**Finding the biaxial strain in the (010) plane that gives Ni4SiGe3 (Pm) the wanted mean nearest-neighbour distance**

I want to know at which biaxial strain in the (010) plane the mean nearest-neighbour distance of Ni4SiGe3 (Pm) comes to 2.345 Å, within 0.001 Å. To find out, I run CHGNet 0.3.0 calculations in the chgnet package. I can only run the calculation at the following settings: 0, +0.8, +1.6 and +2.4 %.

I start with a run at 0 % and obtain 2.341 Å.

My result is too low at this point. Since stretching a crystal usually moves its atoms apart, the next setting should be +1.6 %. It gives 2.350 Å.

A straight line through the last two runs reaches the target at about +0.71 %. The nearest setting available is +0.8 %, which gives 2.345 Å.

That is close enough to the target of 2.345 Å, and I stop after three runs.